Among 11 crystals of two elements, we searched for one with a maximum zone-centre phonon frequency without LO shift of 87.26 cm⁻¹, within 20.00 cm⁻¹, calculating one candidate at a time with VASP 6.6.1 at the TPSS level.

Table entries below give the mean nearest-neighbour distance of each candidate as known from earlier calculations.

```
candidate,structure,mean nearest-neighbour distance (Å)
Hg2Sn,antifluorite,3.03
PbS,rock salt,2.99
AlAs,wurtzite,2.47
TiN,rock salt,2.12
BAs,zinc blende,2.08
Al2Ru,I4/mmm,2.59
HfN,rock salt,2.26
GaAs,zinc blende,2.47
GaSb,zinc blende,2.67
ScN,rock salt,2.26
ZrN,rock salt,2.30
```

The choice among the candidates is guided by earlier results for crystals of two elements, in which a larger mean nearest-neighbour distance mostly came with a lower maximum zone-centre phonon frequency without LO shift.

A first calculation for HfN gives 507.94 cm⁻¹. As the result is too high, PbS was taken next because of its larger mean nearest-neighbour distance, 2.99 Å, and it gives 80.17 cm⁻¹. This matches the target of 87.26 cm⁻¹ within the tolerance, so this crystal is the one in question.